# Screening crystals of four elements for a prescribed formation energy

Among 12 crystals of four elements, one is to be found whose formation energy equals -0.461 eV/atom within a tolerance of 0.100 eV/atom. The candidates are calculated one after another, with PBEsol in SIESTA. The mean atomic mass of each candidate is already known and is listed below.

| candidate | structure | mean atomic mass (u) |
|---|---|---|
| LiAlSn2O6 | P4/mmm | 36.7 |
| Ni2PtRuSi4 | Pm | 65.7 |
| Sr2ZrHfO6 | Pmma | 54.1 |
| SiGe4Sn8Pb3 | P3m1 | 118.1 |
| Sr2ZnReO6 | Fm-3m | 52.3 |
| ZnCdSnO4 | Pmc2_1 | 51.5 |
| CdCu2SiSe4 | I-4 | 72.9 |
| HfNb2CN2 | C2/c | 67.4 |
| HfSi2SnO8 | I-4 | 40.1 |
| ZrHfAl2Ni2 | P-62m | 73.5 |
| CoPd3Si2Ge2 | Pm | 72.5 |
| Pt3Te3SeS2 | R3 | 123.5 |

Earlier results for crystals of four elements show a tendency for a higher mean atomic mass to go with a higher formation energy, and this tendency guides the search.

1. The search is begun with CdCu2SiSe4, for which -0.277 eV/atom is obtained.
2. As the result is too high, Ni2PtRuSi4 is taken next, its mean atomic mass of 65.7 u being lower. The calculation gives -0.621 eV/atom.
3. A straight-line estimate gives a mean atomic mass of approximately 69.0 u for the target. Of the candidates left, HfNb2CN2 lies nearest, at 67.4 u, and a value of -1.417 eV/atom is found.
4. The outcome for HfNb2CN2 moves away from the target, so the mean atomic mass is seen to be an imperfect guide. The search is continued with the remaining candidates. Since the result falls short of the target, the next candidate should have a higher mean atomic mass. CoPd3Si2Ge2 is chosen (72.5 u), and -0.491 eV/atom is obtained.

This crystal meets the target within the tolerance, and no further candidates are examined after four runs.